Target: density of BaSrZr2O6 (Amm2) at 5.76 g/cm³ ± 0.01 g/cm³. Variable: biaxial strain in the (001) plane. Method PBEsol, program VASP. Runs are available only at -1, -0.5, 0, +0.5 and +1 %.

The first calculation, at 0 %, gives 5.79 g/cm³. Value so far is too high. Since stretching a crystal usually lowers its density, the next setting is +1 %, which gives 5.72 g/cm³.

A line through the last two results gives about +0.43 %. Nearest setting is +0.5 %, result 5.76 g/cm³. This is within the tolerance around the target of 5.76 g/cm³, so the search ends here after three runs.